## Mg2ZnCdO4 (P4mm): mean nearest-neighbour distance controlled by thickness of a film with (110) faces

The mean nearest-neighbour distance of Mg2ZnCdO4 (P4mm) is to be brought to 2.099 Å, within 0.001 Å, by varying the thickness of a film with (110) faces. Each run is a MACE-MPA-0 calculation in MACE 0.3.16. Only the settings 4.4, 6.6, 8.8 and 11 Å are available for runs.

A first run at 6.6 Å yields 2.090 Å. Since the value is too low and the direction is not yet known, the next run is at 11 Å. It gives 2.099 Å. The target 2.099 Å is met within the tolerance, and the search ends.